This section records a search among 9 crystals that contain silicon for one with an effective hole mass of 0.69 mₑ, within 0.06 mₑ. Each candidate was calculated in turn with PBEsol in VASP. For the structures I relied on a prior relaxation with PBE.

The following table shows, for every candidate, the band gap known from earlier calculations.

```
candidate          band gap (eV)
Na4SiGeS6 (Cm)               2.3
Hf3Si3N8 (R-3m)              1.3
Si4SnC5 (P3m1)               0.8
HfSi2SnO8 (I-4m2)            2.5
HgSiO3 (C2/m)                0.4
Si13Ge3 (Pm)                 0.5
TiSiO4 (I4_1md)              1.5
Zn2SiGeN4 (Pc)               2.4
Hf2SiN4 (Cc)                 2.2
```

I relied on a trend seen in earlier results for crystals that contain silicon: where the band gap is larger, the effective hole mass is mostly larger as well. My first calculation was for Si13Ge3. The result is 0.19 mₑ. The result lies below the target, so the next candidate was Si4SnC5, with a larger band gap of 0.8 eV. Its result is 0.59 mₑ. Since the result is too low, the next candidate has a larger band gap. I chose Hf3Si3N8 (1.3 eV), which gives 0.66 mₑ. So this is the crystal that the search was meant to find, reached after three runs.